### The biaxial strain in the (001) plane at which Ge (diamond) reaches a chosen volume per atom

The task is to find the biaxial strain in the (001) plane at which Ge (diamond) has a volume per atom of 24.10 Å³, to within 0.05 Å³. The volume per atom is calculated with rev-vdW-DF2 in VASP 6.6.1. Only the settings 0, +1.2, +2.4 and +3.6 % are available for the runs, so the answer has to be one of these.

We start at 0 %. The result is 23.43 Å³. It is known that stretching a crystal usually gives it more volume. Since the value so far is too low, this points the search toward +1.2 %, and that setting gives 23.78 Å³. The linear estimate from the last two runs is about +2.3 %. The closest setting we can use is +2.4 %, and there the result is 24.13 Å³. At +2.4 %, the value is 24.13 Å³, which meets the target of 24.10 Å³. The search took three runs.